### Matching a target lattice parameter a within crystals of space group P-4m2 that contain fluorine

To find a lattice parameter a of 2.855 Å within 0.050 Å among 11 crystals of space group P-4m2 that contain fluorine, candidates are calculated one at a time with PBE in Quantum ESPRESSO 7.5.

The table gives the known mean atomic mass of each candidate.

```
candidate   mean atomic mass (u)
LuNbN2F2                      56
Ti2HF                         29
Zr2HF                         51
TaInN2F2                      60
LuSbN2F2                      60
Ba2Hf2N3F3                    73
V2HF                          30
Ba2Zr2N3F3                    56
Cu2NF                         40
LuTaN2F2                      70
Ba2Ti2N3F3                    47
```

For crystals of space group P-4m2 that contain fluorine, earlier results indicate that the lattice parameter a is mostly larger where the mean atomic mass is higher. This guides the choice.

First, LuSbN2F2 is calculated, giving 3.655 Å. Since the result is too high, we turn to a lower mean atomic mass and take Cu2NF (40 u). It gives 2.939 Å. A lower mean atomic mass should lower the result, so V2HF (30 u) is calculated next, giving 2.838 Å. This crystal matches the target of 2.855 Å within tolerance and is the one sought, found after three runs.